# Which of the crystals that contain tin has the wanted band gap

Using PBEsol in Quantum ESPRESSO 7.5, candidates from 11 crystals that contain tin are calculated one after the other until one has a band gap within 0.100 eV of 3.473 eV.

The table below collects the formation energy of each candidate, known from previous calculations.

```
candidate	structure	formation energy (eV/atom)
Co2AuSn	P-6m2	0.2938
Ti4GeSnO12	C222	-2.4997
Ag3Sn	Cu3Au type	-0.0301
InAu2Sn	Pmn2_1	-0.1916
NaSnP	P6_3mc	-0.3099
MgAgAuSn	F-43m	-0.2315
TiSnO4	P6_3mc	-2.1682
HfSiGeSnO8	C2	-2.2602
HfSnO3	R3m	-2.6212
CaSn2PbSe6	P4/mmm	-0.2777
ZnGa2SnN4	Pm	-0.2966
```

Guiding the choice: in earlier results for crystals that contain tin, those with a higher formation energy mostly had a smaller band gap.

1. Starting with NaSnP, the result is 0.553 eV.
2. Below target, so the next pick is HfSiGeSnO8, whose formation energy, −2.2602 eV/atom, is lower. Result: 3.376 eV.

That matches the target within tolerance, and the search ends with this crystal.